The aim here is to find the biaxial strain in the (001) plane for which ZrNbPb2O6 (P4/mmm) has a mean nearest-neighbour distance of 2.2109 Å, within 0.0010 Å, using r2SCAN calculations in VASP. Runs are limited to -1, 0, +1 and +2 %, and no intermediate settings are available.

Starting at 0 %, we obtain 2.2023 Å.

Physically, stretching a crystal usually moves its atoms apart. As the value so far is too low, the next run was made with +2 %, which yields 2.2142 Å.

The last two results define a straight line that meets the target at about +1.4 %. At +1 %, the nearest setting available, the value is 2.2089 Å.

None of the available settings gives a result within the tolerance of the target value. The target, 2.2109 Å, lies between the results for +1 % and +2 %, which are adjacent settings. The closest result is 2.2089 Å, for +1 %, and a straight line between the two results meets the target at about +1.4 %.